## Dependence of the in-plane stress of SiGe2Sn3N8 (Pm) on the biaxial strain in the (100) plane and search for a target value

Calculations with r2SCAN, performed in VASP, are used to find the biaxial strain in the (100) plane that brings the in-plane stress of SiGe2Sn3N8 (Pm) to -3.3 GPa within 0.4 GPa. Only the settings -1.5, -0.75, +0.75 and +1.5 % could be sampled in the runs.

The first calculation, at +1.5 %, gives 4.1 GPa. The last value was found to be too high. This points to the side of -0.75 %, because more stretching needs more tensile stress, and a value of -2.1 GPa was obtained with that setting. Assuming a linear dependence between the last two points, the target would be reached at about -1.19 %. At -1.5 %, the nearest setting available, -4.0 GPa is obtained. The search was ended without a match. Although -3.3 GPa lies between the results of -1.5 % and -0.75 %, adjacent in the set of available settings, both deviate by more than the tolerance. The nearest value, -4.0 GPa, was obtained with -1.5 %, and interpolation places the target at about -1.22 %.